### Selecting one of the crystals that contain nitrogen by its band gap

We want a crystal among 12 crystals that contain nitrogen whose band gap is 4.177 eV to within 0.100 eV. Each candidate is calculated separately with PBE+D2 in ABINIT. Structure relaxation had been done beforehand with PBEsol. The following table gives the mean atomic mass, already known, for each candidate.

```json
[
  {"candidate": "MgZn3Si4N8", "structure": "P1", "mean atomic mass (u)": 27.80},
  {"candidate": "AlBN2", "structure": "R3m", "mean atomic mass (u)": 16.45},
  {"candidate": "Si3Ge3N8", "structure": "C2", "mean atomic mass (u)": 29.59},
  {"candidate": "Si2GeN4", "structure": "Imma", "mean atomic mass (u)": 26.40},
  {"candidate": "AlN", "structure": "wurtzite", "mean atomic mass (u)": 20.49},
  {"candidate": "Ge3N4", "structure": "Fd-3m", "mean atomic mass (u)": 39.13},
  {"candidate": "Ge2SiN4", "structure": "spinel", "mean atomic mass (u)": 32.77},
  {"candidate": "ScAl2N3", "structure": "P3m1", "mean atomic mass (u)": 23.49},
  {"candidate": "Al2BN3", "structure": "P3m1", "mean atomic mass (u)": 17.80},
  {"candidate": "CaMg2CdI2N2", "structure": "Cmm2", "mean atomic mass (u)": 60.36},
  {"candidate": "BN", "structure": "wurtzite", "mean atomic mass (u)": 12.41},
  {"candidate": "MgSiN2", "structure": "Pna2_1", "mean atomic mass (u)": 20.10}
]
```

The choice follows a trend from earlier results for crystals that contain nitrogen: where the mean atomic mass is higher, the band gap is mostly smaller.

For MgZn3Si4N8, the first candidate, the calculated band gap is 3.504 eV. The value is too low. Moving to a lower mean atomic mass, we take AlN, whose mean atomic mass is 20.49 u, and obtain 4.184 eV. That matches the target of 4.177 eV, and the search among the crystals stops here.